Finding the pressure that gives Sr2TiO4 (I4/mmm) a chosen volume per atom

The aim here is to find the pressure at which the volume per atom of Sr2TiO4 (I4/mmm) reaches 13.06 Å³, to within 0.06 Å³. This was done with calculations using PBE in GPAW. For this part of the report, the only settings that could be modelled were 0, 5, 10 and 15 GPa.

A first run was made at 0 GPa, and the result is 13.96 Å³. It is known that pressure lowers the volume per atom. As the result up to this point was too high, this pointed towards 10 GPa, which gave 13.05 Å³. The result is within the tolerance of the target, so the search finished after two runs. Interpolation between the runs places exactly 13.06 Å³ at about 9.89 GPa.